**Finding the share of F replaced by Br at which RbF (rock salt) reaches a given mean nearest-neighbour distance**

At which share of F replaced by Br does the mean nearest-neighbour distance of RbF (rock salt) come to 3.436 Å, to within 0.030 Å? We answer this question with PBEsol calculations in VASP. The search is restricted to the settings at which runs can be performed, namely 0, 25, 50, 75 and 100 %.

We begin at 50 %, which yields 3.216 Å. The result lies below the target. To learn in which direction to move, we make a second run at 25 % and obtain 3.054 Å. A linear estimate from the last two results places the target near 84 %. We therefore run at 75 %, the nearest setting available, and obtain 3.334 Å. Drawing a straight line through the two most recent points, we expect the target at roughly 93 %. The closest setting we can use is 100 %. It gives 3.425 Å. This value is close enough to 3.436 Å, and the search is complete after four runs.